### Pressure as a means of setting the lattice parameter a of Zn (hcp)

The aim is to find the pressure at which Zn (hcp) has a lattice parameter a of 2.6015 Å, to within 0.0030 Å. Calculations were carried out with PBE+D3(BJ) in Quantum ESPRESSO. The setting may take the values 0, 2, 4, 6 and 8 GPa and no others.

A first calculation at 0 GPa gives a value of 2.6152 Å. The result up to this point is too high. Given that pressure usually shortens the lattice parameters, the setting 2 GPa is taken next, and it gives 2.6007 Å.

The value 2.6007 Å obtained at 2 GPa satisfies the target, so no further runs are required. If the results are interpolated, the exact value of 2.6015 Å is expected at about 1.89 GPa.